**Crystals of space group P-3m1 selected by their density**

Using PET-OMat-S in UPET, we calculate the density of 14 crystals of space group P-3m1 one at a time until one reaches 5.257 g/cm³, within 0.300 g/cm³. Each candidate's mean atomic mass, known beforehand, appears in the table below.

| candidate | mean atomic mass (u) |
|---|---|
| TiCrWN3 | 54 |
| GeSn2S3 | 68 |
| Zr4Mo2BN | 73 |
| LuGa2InO6 | 53 |
| Hf5TaSi2C4 | 98 |
| ScMn2InO6 | 37 |
| Al5CoAg2 | 51 |
| LaYO3 | 55 |
| Al2PN | 25 |
| Mg2ZnO3 | 27 |
| Ni2CuAuSn2 | 103 |
| InPdSn2 | 115 |
| NiCuRu4 | 88 |
| Li2PdC2 | 29 |

Earlier results give a useful pointer here: among crystals of space group P-3m1, those with a higher mean atomic mass tend, in most cases, to have a higher density as well.

The first candidate is Zr4Mo2BN, and its density comes out as 7.297 g/cm³. This is too high, so a crystal with a lower mean atomic mass is chosen next: Al5CoAg2, with a mean atomic mass of 51 u. It gives 5.439 g/cm³. That crystal meets the target within the tolerance, so the search concludes here, having taken two runs.